How the strain along [0001] under uniaxial stress controls the band gap of Cd3Te2Se (P3m1)

The question is this. At which strain along [0001] under uniaxial stress does the band gap of Cd3Te2Se (P3m1) reach 0.327 eV, within 0.008 eV? Calculations with LDA in FLEUR MaX-R8.1 will answer it. The choice of setting is limited. A run can be made at -3.6, -2.4, -1.2 and 0 % only.

A first calculation at 0 % yields 0.155 eV. The value from the first run is too low. That run used the outermost setting, so nothing lies further in that direction. We therefore turn to −1.2 %, and obtain 0.207 eV. A linear estimate from the last two results points to about −4.0 %. We take the closest setting, −3.6 %, and obtain 0.323 eV. This lies within the tolerance of the target, so the search ends.